Calculations with rigid-ion Morse in LAMMPS 22 Jul 2025 were used to find the biaxial strain in the (001) plane that brings the in-plane stress of CaZnO2 (Pmmn) to −6.7 GPa within 0.6 GPa. Calculations are available only at -2.4, -1.2, +1.2 and +2.4 %.

The first run, at +2.4 %, gives 5.7 GPa. It is known that more stretching needs more tensile stress. As the value so far is too high, the next run used +1.2 % and yielded 3.0 GPa.

Drawing a straight line through the last two points places the target at about −3.1 %. The run at −2.4 %, the nearest available setting, gives −7.0 GPa. This is within the tolerance, and the search ends after three runs.